The pressure at which SrAl2SnO6 (I-42m) reaches a set band gap

This section looks for the pressure that gives SrAl2SnO6 (I-42m) a band gap of 0.93 eV, within 0.01 eV. All runs use PBEsol in VASP. Calculations are available only at 0, 2, 4 and 6 GPa.

At 0 GPa, the first run gives 0.89 eV. A value that is too low came from the first run. That run used a setting at the end of the range. The remaining candidates all lie on one side. 4 GPa comes next. The result is 0.95 eV. By a straight line through the last two results, the target lies at about 2.7 GPa. Of the available settings, 2 GPa is nearest. It yields 0.92 eV. The result matches the target of 0.93 eV within the tolerance. No further run is needed.

The table below lists all runs described above, in the order in which they were made.

| pressure (GPa) | band gap (eV) |
|---|---|
| 0 | 0.89 |
| 4 | 0.95 |
| 2 | 0.92 |